The task is to find which of 11 films that contain iron has a net spin moment per atom of 0.92 μB, to within 0.08 μB. We work through the candidates one by one. The calculations use PBE in SIESTA. Before these calculations, the structures had been relaxed with a different method, PBEsol.

Earlier calculations give the density of states near the Fermi level for each candidate. They are listed in the table below.

| candidate | crystal structure | film | DOS within 0.2 eV of the Fermi level (states/eV per atom) |
|---|---|---|---|
| AlFeCo2(110) | Heusler | 6.0 Å | 0.822 |
| FeCo(110) | CsCl type | 5.9 Å | 0.696 |
| FeNi3B4(010) | Amm2 | 7.1 Å | 0.428 |
| FeCoB2(100) | Pmn2_1 | 9.0 Å | 0.584 |
| AlFe2Co(110) | P4/mmm | 5.7 Å | 1.040 |
| FePt(101) | P4/mmm | 4.4 Å | 0.944 |
| FeRu2Sn(110) | Heusler | 6.5 Å | 1.025 |
| FeCo2Ru(010) | – | 8 Å, Ru at the surface | 1.255 |
| RbFe2As2(101) | I4/mmm | 3.6 Å | 0.655 |
| Fe3Si(110) | Fm-3m | 5.9 Å | 0.907 |
| MnFeCo(100) | Fmm2 | 6.8 Å | 1.272 |

For films that contain iron, earlier results show that the density of states near the Fermi level and the net spin moment per atom mostly rise together. So a higher density of states near the Fermi level points to a larger net spin moment per atom. I chose candidates with this in mind.

1. The first candidate is Fe3Si(110). Its net spin moment per atom comes out as 1.57 μB.
2. That value is too high. We move to a lower density of states near the Fermi level and take RbFe2As2(101), whose density of states near the Fermi level is 0.655 states/eV per atom. The result is 0.87 μB.

The value is close enough to 0.92 μB. This crystal is the answer.